Which biaxial strain in the (0001) plane gives Mg3ZnO4 (R-3m) the wanted band gap

The goal is to find the biaxial strain in the (0001) plane at which the band gap of Mg3ZnO4 (R-3m) comes to 3.18 eV, give or take 0.01 eV. The tool for this is PBE, run in VASP 6.6.1. Runs were possible at a fixed set of values, namely -3, -2, -1 and 0 %.

The first run, at 0 %, gives 3.12 eV. Starting at one end of the range gave a value below the target. The search can now only go in one direction. It continues with -2 %. The result there is 3.25 eV. A linear estimate from the last two runs puts the target near -0.9 %. We run at -1 %, the nearest setting. The result is 3.18 eV. The value falls within the tolerance. With three runs, the search is complete.